At which biaxial strain in the (0001) plane does InN (wurtzite) have a volume per atom of 15.139 Å³? A deviation of up to 0.020 Å³ is accepted. The search uses PBEsol calculations run in GPAW. Only the settings -2.25, -1.5, -0.75 and 0 % are available for runs.

Run 1: 0 %. Result: 15.411 Å³. Status: the value is too high. Known relation: stretching a crystal usually gives it more volume. Next setting: -0.75 %. Result: 15.272 Å³. By a straight line through the last two points, the target lies near -1.47 %. -1.5 % is the nearest setting available. It yields 15.129 Å³. This lies within the tolerance. The search ends after three runs.